**A target maximum zone-centre phonon frequency without LO shift among crystals that contain lanthanum**

We're looking through 13 crystals that contain lanthanum for a maximum zone-centre phonon frequency without LO shift of 585.84 cm⁻¹, with a tolerance of 20.00 cm⁻¹. The maximum zone-centre phonon frequency without LO shift of each candidate is calculated with SevenNet-0 in SevenNet 0.13.0 as we go.

The table below lists the bulk modulus of each candidate, known from earlier calculations.

<table>
<tr><th>candidate</th><th>structure</th><th>bulk modulus (GPa)</th></tr>
<tr><td>CsLaGe2O6</td><td>P4/mmm</td><td>143.3</td></tr>
<tr><td>La2Ti3PdO10</td><td>I-4m2</td><td>109.1</td></tr>
<tr><td>LaTiSeO2</td><td>P4/mmm</td><td>141.5</td></tr>
<tr><td>LaScO3</td><td>P2/m</td><td>105.2</td></tr>
<tr><td>La2LuY3O9</td><td>Cm</td><td>124.0</td></tr>
<tr><td>LaZn</td><td>CsCl type</td><td>50.3</td></tr>
<tr><td>LaYTi2S6</td><td>Fm-3m</td><td>106.5</td></tr>
<tr><td>LaLuAl2O6</td><td>P4/mmm</td><td>198.1</td></tr>
<tr><td>LaAl2Pb2</td><td>P-3m1</td><td>43.4</td></tr>
<tr><td>LaAl3Hg</td><td>I4mm</td><td>73.2</td></tr>
<tr><td>La2ScFeO6</td><td>P-6m2</td><td>137.8</td></tr>
<tr><td>LaCrPO</td><td>P4/nmm</td><td>59.0</td></tr>
<tr><td>LaFeGe</td><td>P-62m</td><td>56.1</td></tr>
</table>

We can lean on earlier results here. For crystals that contain lanthanum, a higher bulk modulus mostly comes with a higher maximum zone-centre phonon frequency without LO shift.

Starting with LaLuAl2O6, we get a maximum zone-centre phonon frequency without LO shift of 853.20 cm⁻¹. The value is too high. A crystal with a lower bulk modulus is taken next, La2ScFeO6 (137.8 GPa), and gives 674.93 cm⁻¹. From a straight line through the last two results, we'd want a bulk modulus around 107.7 GPa. That points to LaYTi2S6 (106.5 GPa), with a result of 522.22 cm⁻¹. Drawing a straight line through these two points, the target falls near a bulk modulus of 119.5 GPa. Closest among the remaining crystals is La2LuY3O9 (124.0 GPa), which gives 571.75 cm⁻¹. So this is the crystal we were looking for.